Screening of crystals that contain arsenic for band gap

The aim is to find, among 10 crystals that contain arsenic, one with a band gap of 1.9 eV to within 0.1 eV. Candidates are calculated one after another using HSE06@PBE in GPAW. The crystal structures were relaxed beforehand with PBE. Known values of the mean atomic mass for all candidates appear in the table below.

\begin{tabular}{lrr}
\hline
candidate & structure & mean atomic mass (u) \\
\hline
SrAs2H4O8 & P-1 & 24.63 \\
BiSbAs2O10 & P-1 & 45.76 \\
AlGa3As3P & Cm & 61.49 \\
Al6Ga2As7P & Cm & 53.55 \\
Al2Ga3As5 & Imm2 & 63.77 \\
Al5Ga3As7P & Cm & 56.22 \\
Al2GaAsN2 & P2\_1 & 37.77 \\
Sr3CaLiGaAs4 & Cm & 67.93 \\
Al3In3AsP5 & P1 & 54.60 \\
Na2AuAs & Cmcm & 79.47 \\
\hline
\end{tabular}

Guided by earlier results for crystals that contain arsenic, in which a higher mean atomic mass mostly came with a smaller band gap, the search picks its candidates accordingly.

Calculation begins with Al3In3AsP5, which gives 2.1 eV. This is too high, so a crystal with a higher mean atomic mass comes next: Al5Ga3As7P, whose mean atomic mass is 56.22 u. It gives 2.0 eV. Since its value falls within the tolerance, this crystal is the one sought.